## ScGaIn2O6 (R3): finding the right biaxial strain in the (0001) plane for a target mean nearest-neighbour distance

Here's the question. At what biaxial strain in the (0001) plane does the mean nearest-neighbour distance of ScGaIn2O6 (R3) reach 2.004 Å, within 0.003 Å? We answer it with PBEsol calculations in SIESTA 5.4.2. The choices are -3, -1.5, 0, +1.5 and +3 %. Those are the only settings we can run.

The first run is at +1.5 %, and it gives 2.050 Å. Our value is too high. Because stretching a crystal usually moves its atoms apart, the next step is 0 %. It gives 2.034 Å. Draw a straight line through the last two runs. It hits the target at about −2.8 %. The nearest setting we can use is −3 %. There we get 2.005 Å. This one is within the tolerance. So we are finished. It took three runs.